The aim is to find the biaxial strain in the (001) plane at which Al3Ga3SbAs5 (Cm) has a mean nearest-neighbour distance of 2.5176 Å, to within 0.0010 Å. Each trial setting is calculated with PBE using GPAW. Runs are available at -1, 0, +1 and +2 % and at no other settings.

The first run, at 0 %, gives 2.5009 Å. The value obtained so far is too low. Since stretching a crystal usually moves its atoms apart, the next run uses +1 %, which gives 2.5105 Å. Drawing a straight line through the last two points puts the target near +1.7 %. We run the closest available setting, +2 %, and obtain 2.5170 Å. This is within the tolerance, so the search is complete.